I want to know at which thickness of a film with (001) faces the minimum direct gap of NaBF4 (Cmcm) reaches 8.807 eV, within 0.020 eV. I answer this with r2SCAN calculations in GPAW. The available runs cover 3.5, 6.9, 10.4 and 13.8 Å and nothing in between.

At 6.9 Å the result is 9.091 eV.

The result lies above the target. I do not yet know which way to go, so I try 13.8 Å, which gives 9.154 eV.

The value moved the wrong way, so the next run is at 3.5 Å, on the opposite side: 8.820 eV.

That is close enough, so no further runs were needed.